# Finding the pressure that gives Cd2TeSe (P-6m2) the wanted density

The question addressed here is at which pressure the density of Cd2TeSe (P-6m2) reaches 7.08 g/cm³, within 0.03 g/cm³, and calculations with VASP 6.6.1 at the PBE level are used to answer it. In practice this question can only be addressed at 0, 1.5, 3, 4.5 and 6 GPa, since these are the only settings at which runs are possible.

The first run, at 0 GPa, gives 6.74 g/cm³.

The result so far was too low, and since pressure raises the density, the next run used 1.5 GPa, which gave 6.93 g/cm³.

On a linear estimate the target lies at about 2.7 GPa, and at 3 GPa, the nearest setting available, one obtains 7.09 g/cm³.

With 7.09 g/cm³ at 3 GPa, the target of 7.08 g/cm³ is met after three runs.